### Searching among crystals of space group P6/mmm for a crystal with a chosen density of states near the Fermi level

Target for this search: a density of states near the Fermi level of 0.24 states/eV per atom, within 0.03 states/eV per atom, among 13 crystals of space group P6/mmm. Candidates are calculated in turn with PBE in FLEUR.

The mean atomic mass is already known for each candidate and is listed below.

```
candidate  mean atomic mass (u)
ScBe5                      15.0
WB2                        68.5
NbB2                       38.2
TaB2                       67.5
HfGa2                     106.0
Zr                         91.2
RuSi2                      52.4
HfBe5                      37.3
In                        114.8
LuNi5                      78.1
NaTl2                     143.9
BaP2                       66.4
BaSb2                     127.0
```

The choice of candidates draws on earlier results for crystals of space group P6/mmm, in which those with a higher mean atomic mass mostly show a higher density of states near the Fermi level.

A first calculation on In yields 0.59 states/eV per atom. Since the result is too high, BaP2 is chosen next for its lower mean atomic mass of 66.4 u, and it gives 0.46 states/eV per atom. Too high. Next is HfBe5, whose mean atomic mass of 37.3 u is lower, with a result of 0.23 states/eV per atom. The search is complete after three runs, since this crystal meets the target.